### A target basal-plane product of resistivity and mean free path among crystals of space group R-3m that contain silicon

There are 9 crystals of space group R-3m that contain silicon to choose from. We want a basal-plane product of resistivity and mean free path of 38.234 ×10⁻¹⁶ Ω m², with a tolerance of 1.000 ×10⁻¹⁶ Ω m². The unnamed code computes one candidate at a time with PBEsol. Earlier calculations give the volume per atom of each candidate. The table lists these values.

| candidate | volume per atom (Å³) |
|---|---|
| TaSiB2 | 10.986 |
| ZrTaSi2 | 17.735 |
| TiTaSi2 | 16.247 |
| CaSi2 | 21.879 |
| HfNbSi2 | 17.497 |
| SrSi2 | 24.251 |
| TaSiGe2 | 16.797 |
| BaSi2 | 26.475 |
| TiNiSi4 | 14.443 |

For crystals of space group R-3m that contain silicon, volumes per atom and basal-plane products of resistivity and mean free path mostly rise together in earlier results. So a larger volume per atom points to a larger basal-plane product of resistivity and mean free path. The choice follows this rule.

The search begins with TaSiB2. It gives 7.817 ×10⁻¹⁶ Ω m². This is too low. So a crystal with a larger volume per atom comes next. That is CaSi2, with a volume per atom of 21.879 Å³. It gives 38.924 ×10⁻¹⁶ Ω m². This matches the target of 38.234 ×10⁻¹⁶ Ω m². The crystal sought is found after two runs.